Calculations with PET-MAD-S 1.6 in UPET are used to track down the share of Al replaced by In at which the Poisson's ratio of MgAl (R-3m) comes to 0.270, allowing a margin of 0.003. Because runs can only be performed at 0, 25, 50, 75 and 100 %, the question comes down to choosing among these settings.

The first run, at 50 %, gives 0.287.

This result is above the target, and one run alone cannot show which way the setting should move, so the next run is made at 0 %, giving 0.260.

A straight line through the last two runs reaches the target at about 19 %. The nearest available setting is 25 %, which gives 0.271.

The result sits close enough to the target to count as a hit, and the search finishes after three runs.